## Selection of a crystal with a given band gap from a set of films that contain aluminium

A band gap of 1.145 eV, within 0.080 eV, is sought among 12 films that contain aluminium. For this purpose, the candidates are calculated individually with the unnamed plane-wave code at the PBE level.

Values of mean nearest-neighbour distance from earlier calculations are given below for all candidates.

```
candidate	crystal structure	film	mean nearest-neighbour distance (Å)
AlCu(001)	C2/m	21.6 Å	2.52
AlInCu2O4(10-10)	P-3m1	8.1 Å	1.90
YScAlInN4(010)	Cm	7.0 Å	1.98
AlN(11-20)	P6_3/mmc	9.9 Å	1.89
Al2NiCu(010)	Cm	7.3 Å	2.44
MgAlAu2(10-10)	P6_3/mmc	11.5 Å	2.66
ScAl3Ga2N6(010)	C2/m	8.9 Å	1.98
Al2Ga3AsP4(11-20)	R3m	3.9 Å	2.32
Al2Ga3Sb5(11-20)	R3m	4.4 Å	2.64
Al9SbAs2N6(100)	–	10 Å, Sb at the surface	1.98
MnCrAlSb(001)	P2_1	9.9 Å	2.59
AlGaAsN(11-20)	P3m1	3.6 Å	1.97
```

For films that contain aluminium, a larger mean nearest-neighbour distance has been found in earlier results to go mostly with a smaller band gap, and the selection was guided accordingly. The calculation for Al2Ga3AsP4(11-20), chosen as the first candidate, gives 1.980 eV. Since the value is too high, the search moves to a larger mean nearest-neighbour distance. For Al2Ga3Sb5(11-20), with 2.64 Å, 1.135 eV is obtained. This crystal is thus the one sought, and no further candidates were calculated. In total, two runs were made.